The aim is to find which of 13 single layers has a maximum atomic spin moment of 2.3 μB to within 0.2 μB. Candidates are taken one at a time and calculated with LDA in CP2K. The candidates and their density of states near the Fermi level, as known from earlier calculations, are these:

| candidate | DOS within 0.2 eV of the Fermi level (states/eV per atom) |
|---|---|
| MnFeTe2 | 0.56 |
| V3Se4S2 | 0.60 |
| CdFePBr | 0.52 |
| MnSiS3 | 0.42 |
| V2Se3S | 0.70 |
| Cd2FeO6 | 1.11 |
| MnFePBr | 0.66 |
| Cr3Se4 | 0.48 |
| CrSe2 | 0.83 |
| Cr3S4 | 0.52 |
| ZnFePBr | 0.50 |
| Cr3Te4 | 0.50 |
| ZrTiBi2Br2 | 0.64 |

In single layers, as earlier results show, the maximum atomic spin moment mostly decreases as the density of states near the Fermi level becomes higher. This served as our guide in the search.

The search begins with CdFePBr. Its maximum atomic spin moment is 2.9 μB.

The result is above the target. We therefore pick V3Se4S2, whose density of states near the Fermi level is higher at 0.60 states/eV per atom, and obtain 0.6 μB.

The last result falls short, so we go to MnFeTe2, where the density of states near the Fermi level is lower (0.56 states/eV per atom). The calculation gives 2.4 μB.

This crystal is the one the search was after. Finding it took three runs in total.